# Selecting one of the films that contain indium by its surface energy

Our task is to find, among 15 films that contain indium, a crystal whose surface energy equals 1.07 J/m² within 0.05 J/m². Calculations with r2SCAN in the unnamed code are carried out for one candidate at a time. Earlier calculations provide the mean nearest-neighbour distance for every candidate. These values are collected below.

```
candidate         crystal structure    film  mean nearest-neighbour distance (Å)
InNiPdSb(100)                Pmn2_1   5.5 Å                                 2.54
InP(11-20)                 wurtzite   4.2 Å                                 2.49
In3P2N(11-20)                  P3m1   3.9 Å                                 2.28
GaInAsN(11-20)                  R3m   3.8 Å                                 2.04
GaInN2(010)                    R-3m   6.4 Å                                 2.00
In2Ag(101)                   I4/mcm  11.1 Å                                 2.88
InAu3Sb2(100)                I4/mmm   4.0 Å                                 2.67
InCdAgSe3(010)                   Cm  10.7 Å                                 2.58
In2CO(11-20)                   P3m1   7.4 Å                                 2.13
AlGa3InP5(11-20)                R3m   5.9 Å                                 2.35
Sc3GaIn2N6(010)                C2/m   9.6 Å                                 2.11
InMoO4(010)                    Cmmm  10.2 Å                                 1.99
AlInP2(11-20)                  P3m1   6.0 Å                                 2.38
AlIn2SbP2(100)                 I4mm   7.4 Å                                 2.50
InB3Sb2P2(11-20)                R3m   3.7 Å                                 2.07
```

Among films that contain indium, a larger mean nearest-neighbour distance has mostly gone together with a lower surface energy in earlier results. We use this tendency to choose among the candidates.

For AlIn2SbP2(100), the first candidate, the surface energy is found to be 0.38 J/m². Since the value is too low, the next candidate should have a smaller mean nearest-neighbour distance. We choose Sc3GaIn2N6(010) (2.11 Å), which gives 2.11 J/m². Assuming a straight-line relation between the last two results, we arrive at a mean nearest-neighbour distance of about 2.34 Å. Taking AlGa3InP5(11-20), at 2.35 Å the nearest remaining, we find 0.91 J/m². The last two results suggest, on a straight line, a mean nearest-neighbour distance of about 2.32 Å. We therefore calculate In3P2N(11-20), whose mean nearest-neighbour distance of 2.28 Å is the closest remaining, and obtain 0.48 J/m². The result for In3P2N(11-20) has moved away from the target, contrary to the rule of thumb. Evidently the mean nearest-neighbour distance is not all that determines the outcome. The search continues. Since the value is too low, the next candidate should have a smaller mean nearest-neighbour distance. We choose In2CO(11-20) (2.13 Å), which gives 1.03 J/m². This meets the requirement, and the search is complete after five runs.